This search uses PBEsol in VASP to calculate the volume per atom of 9 crystals of 5 elements, one at a time, until one comes to 19.63 Å³ within 0.50 Å³.

The table below gives the known mean atomic mass of each candidate.

```
candidate        structure  mean atomic mass (u)
TaNbW2S7O               Cm                  73.5
Mg3Zn3Cd4Hg2S12       P31m                  62.7
SrZrTiPbO6            P4mm                  53.0
TiSn3TeSe3S4            Cm                  74.7
Mg3Zn3TeSe3S2           Pm                  58.1
Ti2TaNbMo2Si12          C2                  49.9
Rb2LuYMg8Sb8          C2/m                  80.2
Li2SiSnCO7          P2_1/m                  23.7
SrMgHfPbO6            Pmm2                  59.4
```

For crystals of 5 elements, earlier data suggest the mean atomic mass and the volume per atom mostly rise together: a higher mean atomic mass usually means a larger volume per atom. This steers the search.

We start with TiSn3TeSe3S4. Its volume per atom comes out at 24.58 Å³.

That is too high, so a crystal with a lower mean atomic mass is next: SrZrTiPbO6, whose mean atomic mass is 53.0 u. It gives 13.18 Å³.

The last two results, taken on a straight line, suggest a mean atomic mass of roughly 65.3 u. Nearest to that among the rest is Mg3Zn3Cd4Hg2S12 (62.7 u), giving 22.90 Å³.

Using a linear estimate, a mean atomic mass of about 59.4 u should hit the target. The best match left is SrMgHfPbO6, with 59.4 u, and its result is 14.54 Å³.

The search ends without a match. Based on the results so far and the rule guiding the search, the wanted crystal should have a mean atomic mass between 59.4 u and 62.7 u, but none of the untried candidates falls in that range. The closest result was Mg3Zn3Cd4Hg2S12's, at 22.90 Å³. This took four runs in total.